The aim is to find the pressure at which AlGa3O6 (Cm) has a lattice parameter a of 12.3280 Å, to within 0.0100 Å. Calculations were performed with SevenNet-0 using SevenNet 0.13.0. The search is restricted to the computed settings, namely 0, 2, 4 and 8 GPa.

The first run, at 0 GPa, gives 12.3619 Å.

As pressure usually shortens the lattice parameters, and the value obtained so far was too high, the search continued with 2 GPa. The result was 12.2911 Å. No setting meets the tolerance. The target of 12.3280 Å lies between the results for the neighbouring settings 0 GPa and 2 GPa, but neither is close enough. The closer of the two is 0 GPa, with 12.3619 Å. A straight line between the two results reaches the target at about 1.0 GPa.